Finding the share of Te replaced by S at which MgCd3Te2Se2 (Pm) reaches a target lattice parameter a

We want a lattice parameter a of 7.2986 Å for MgCd3Te2Se2 (Pm), within 0.0200 Å. The setting to change is the share of Te replaced by S. All runs are MACE-MPA-0+D3(BJ) calculations in MACE. Only a fixed set of settings can be used. These are 0, 25, 50, 75 and 100 %.

The first setting is 100 %. It gives 6.8803 Å.

The first run used the setting at one end of the range, and its result was too low. Only settings on one side remain. The next run uses 50 % and gives 7.0769 Å.

This is closer, but still short of the target. The next run is at 25 %, further on. The result is 7.1860 Å.

We moved the right way but not far enough. At 0 % we get 7.2919 Å.

That is within the tolerance, so the search stops here.